Searching among crystals of space group P2 for a wanted formation energy

There are 10 crystals of space group P2 to choose from. The target is a formation energy of -1.47 eV/atom, with a tolerance of 0.07 eV/atom. The candidates are calculated one after another with SevenNet-l3i5+D3(BJ) in SevenNet. The next table shows one value per candidate. It is the mean nearest-neighbour distance, taken from earlier calculations.

| candidate | mean nearest-neighbour distance (Å) |
|---|---|
| ScNbCl8 | 2.36 |
| ScVCl8 | 2.29 |
| ZrHfCl8 | 2.39 |
| HfTiBr8 | 2.49 |
| ScTaCl8 | 2.34 |
| ZrSn3O8 | 2.05 |
| ZrHfTiSnO8 | 2.01 |
| HfTiF8 | 1.88 |
| HfSiO4 | 1.72 |
| LaScTa2O8 | 1.99 |

Among crystals of space group P2, a larger mean nearest-neighbour distance mostly goes with a higher formation energy. This is known from earlier results. It helps us choose the next candidate.

For the first run, I chose ZrHfTiSnO8. Its calculated formation energy is -2.89 eV/atom. Since the value is too low, the search moves to a larger mean nearest-neighbour distance. The next candidate is HfTiBr8, with 2.49 Å. It gives -1.51 eV/atom. This crystal meets the target. No further candidates need to be checked.